Finding the strain along [110] under uniaxial stress that gives Ge (diamond) the wanted phonon-limited electron mobility at 300 K across the stress

The task is to find the strain along [110] under uniaxial stress at which the phonon-limited electron mobility at 300 K across the stress of Ge (diamond) reaches 4546.20 cm²/(V s), within 70.00 cm²/(V s). We answer this with PBEsol calculations in Quantum ESPRESSO 7.5. The mobility also draws on other calculations: HSE06 bands from VASP, and GGA electron–phonon couplings from Quantum ESPRESSO. The available settings are -1, 0, +1 and +2 %. Nothing in between can be computed.

Our starting point is +2 %, with a result of 3066.26 cm²/(V s). The first run, at the outermost setting, gave a value that is too low. With that, the search can only move in one direction. Next comes +1 %, with a result of 3120.20 cm²/(V s). We moved in the right direction but are not there yet. The next run, further on at -1 %, gives 4540.92 cm²/(V s). That is close enough to 4546.20 cm²/(V s), and the search ends after three runs.